Choice of pressure for a target density of MgO (rock salt)

Target: a density of 3.804 g/cm³ for MgO (rock salt), within 0.020 g/cm³. The pressure is varied, and each run is calculated with PBE+D3(BJ) in VASP. Only the settings 0, 3, 6 and 12 GPa are accessible to the calculations.

A first run at 0 GPa gives 3.610 g/cm³.

The value so far is too low. Since pressure raises the density, the next setting is 3 GPa, which gives 3.674 g/cm³.

A linear estimate from the last two runs gives about 9.1 GPa. The closest setting available is 12 GPa, which yields 3.850 g/cm³.

With the target bracketed by 3 GPa and 12 GPa, the run at 6 GPa gives 3.735 g/cm³.

With the target of 3.804 g/cm³ falling between the results for the neighbouring settings 6 GPa and 12 GPa, and neither within tolerance, the search ends without a match. The best available setting is 12 GPa, giving 3.850 g/cm³. The target would be reached at about 9.6 GPa on a straight line between the two.

Summary of all runs in order of execution:

```
pressure (GPa)	density (g/cm³)
0	3.610
3	3.674
12	3.850
6	3.735
```